### Finding the biaxial strain in the (10-10) plane that gives AlN (wurtzite) a set mean nearest-neighbour distance

Using PET-MAD-S 1.6 in UPET, we searched for the biaxial strain in the (10-10) plane giving a mean nearest-neighbour distance of 1.867 Å for AlN (wurtzite), to within 0.001 Å. Only the settings -2.4, -1.6, -0.8 and 0 % were accessible to the calculations.

A first run at 0 % gave 1.888 Å. The value was too high. Since stretching a crystal usually moves its atoms apart, the next run used -1.6 %, which gave 1.873 Å. A linear estimate from the last two runs put the target near -2.24 %, so we ran at -2.4 %, the closest setting available. It gave 1.866 Å. The value was within the tolerance, which ended the search.